On the pressure needed for a given maximum zone-centre phonon frequency without LO shift in P4SeS5 (Cm)

Calculations with PBE+D3(BJ) in the unnamed plane-wave code are used to find at which pressure the maximum zone-centre phonon frequency without LO shift of P4SeS5 (Cm) comes to 434.8 cm⁻¹, within 0.7 cm⁻¹. Runs could be performed at 0, 0.5, 1 and 2 GPa and at no other settings.

The search begins at 0 GPa, which gives 442.7 cm⁻¹. With the first run placed at the extreme end of the range and its result too high, the search could only move in one direction. 0.5 GPa was therefore tried next, giving 438.4 cm⁻¹. Drawing a straight line through the last two results puts the target near 0.92 GPa, so the next run is at 1 GPa, the closest setting available. It gives 435.1 cm⁻¹. That result is within the tolerance, and no further runs were needed.